Our aim was to find a candidate among 11 crystals of four elements with a maximum zone-centre phonon frequency without LO shift within 30.00 cm⁻¹ of 304.37 cm⁻¹. The calculations were done one crystal at a time in UPET 0.3.1 with PET-OMat-S.

Here are the volumes per atom of all the candidates, as found in earlier calculations.

```
candidate            volume per atom (Å³)
Ti3Al6Ni2W (P2/m)                  14.712
NaAl2AgTe4 (I-4)                   33.234
TiNbAl2Co4 (Pmm2)                  13.003
VGaSb4O10 (Cm)                     15.459
Ti4NbCrN6 (P-3m1)                   9.699
ZnCd2Hg2Se5 (Imm2)                 28.920
Ge2SnTe2Se (Cm)                    28.469
TaVAl2O8 (Cm)                      11.608
Ga2FePt4Re (R-3m)                  15.249
AlIn2SbAs2 (I-4m2)                 29.496
SrHfRu2Ge2 (Pmn2_1)                19.488
```

Among crystals of four elements, earlier results show that a lower maximum zone-centre phonon frequency without LO shift is mostly found where the volume per atom is larger. This guided our choice.

1. First we calculated Ti3Al6Ni2W: 374.64 cm⁻¹.
2. This is higher than we want, so we went to VGaSb4O10, whose volume per atom of 15.459 Å³ is larger. We get 884.16 cm⁻¹.
3. This goes against the rule of thumb: VGaSb4O10 takes us further from the target. Clearly the volume per atom does not decide everything, so we continued. We need to come down, so we try NaAl2AgTe4, whose volume per atom of 33.234 Å³ is larger. The calculation gives 307.29 cm⁻¹.

This crystal fits the target of 304.37 cm⁻¹, and the search ends after three runs.